We seek the biaxial strain in the plane normal to [111] at which BP (zinc blende) has a shortest interatomic distance of 1.943 Å, to within 0.001 Å, and determine it with PBE calculations in the unnamed code. For this question the available settings are -1.76, 0, +1.02 and +4.1 %, and the answer must be drawn from among them.

Starting at 0 %, we find 1.969 Å. The value so far is too high. Since stretching a crystal usually moves its atoms apart, the next setting lies on the side that corrects this, and it is -1.76 %. It gives 1.943 Å. The target of 1.943 Å is thus met within the tolerance, and the search ends.